The search covers 13 films with (11-20) faces, looking for an ionisation energy of 4.95 eV within 0.10 eV, and each candidate is calculated individually with r2SCAN in VASP. The table below lists the band gap for each candidate, taken from earlier calculations.

| candidate | crystal structure | film | band gap (eV) |
|---|---|---|---|
| Al2GaSb3(11-20) | P3m1 | 4.3 Å | 1.595 |
| CaGaGeH(11-20) | P3m1 | 6.2 Å | 0.484 |
| CdZnS2(11-20) | P3m1 | 3.9 Å | 3.100 |
| SrCuAs(11-20) | P6_3/mmc | 6.3 Å | 0.457 |
| HfSiC2(11-20) | R3m | 8.3 Å | 0.953 |
| ScInO3(11-20) | R3m | 6.8 Å | 2.881 |
| AlInAsP(11-20) | P3m1 | 8.2 Å | 2.018 |
| AlGaInAs3(11-20) | P3m1 | 6.2 Å | 0.685 |
| CdPbSeS(11-20) | R3m | 4.0 Å | 2.122 |
| Zn2Cd2HgS5(11-20) | R3m | 8.0 Å | 2.022 |
| NaSnP(11-20) | P6_3mc | 5.9 Å | 1.154 |
| Al2In3As5(11-20) | R3m | 8.4 Å | 1.493 |
| SnPbSe2(11-20) | R-3m | 8.7 Å | 1.164 |

Among films with (11-20) faces, earlier results indicate that a larger band gap usually goes with a higher ionisation energy. That trend is used to guide the search. Al2In3As5(11-20) was calculated first and gives an ionisation energy of 5.35 eV. Being too high, this calls for a candidate with a band gap that is smaller. NaSnP(11-20), at 1.154 eV, gives 4.32 eV. Drawing a straight line through the two most recent results suggests a band gap near 1.361 eV, so the next candidate is SnPbSe2(11-20), with 1.164 eV, which yields 4.69 eV. Unfortunately this one ends without a hit. Every result so far, read together with the rule that steered the search, points to a band gap between 1.164 eV and 1.493 eV, and none of the candidates we haven't tried yet lies in that range. For the record, SnPbSe2(11-20) came closest to 4.95 eV with 4.69 eV.